Searching crystals with the rock-salt structure for a target maximum zone-centre phonon frequency without LO shift

Which of 8 crystals with the rock-salt structure has a maximum zone-centre phonon frequency without LO shift of 166.7 cm⁻¹, within 10.0 cm⁻¹? The maximum zone-centre phonon frequency without LO shift is calculated for one candidate at a time. The calculations use PBE+rVV10L in VASP.

The mean nearest-neighbour distance of every candidate is known from earlier calculations. Here they are.

```
candidate  mean nearest-neighbour distance (Å)
NbN                                     2.2045
LaP                                     3.0129
HfN                                     2.2627
InN                                     2.3457
ZrN                                     2.2931
PbSe                                    3.0873
TiN                                     2.1195
MgO                                     2.1167
```

The choice is guided by earlier results. In crystals with the rock-salt structure, the mean nearest-neighbour distance and the maximum zone-centre phonon frequency without LO shift mostly move in opposite directions. A larger mean nearest-neighbour distance points to a lower maximum zone-centre phonon frequency without LO shift.

1. MgO is calculated first. The result is 383.4 cm⁻¹.
2. That is too high. So the next crystal should have a larger mean nearest-neighbour distance. The choice is InN, with a mean nearest-neighbour distance of 2.3457 Å. It gives 264.9 cm⁻¹.
3. This lies above the target. A larger mean nearest-neighbour distance should help. LaP is taken next, with a mean nearest-neighbour distance of 3.0129 Å. The result is 160.7 cm⁻¹.

This crystal meets the target of 166.7 cm⁻¹. The search is complete.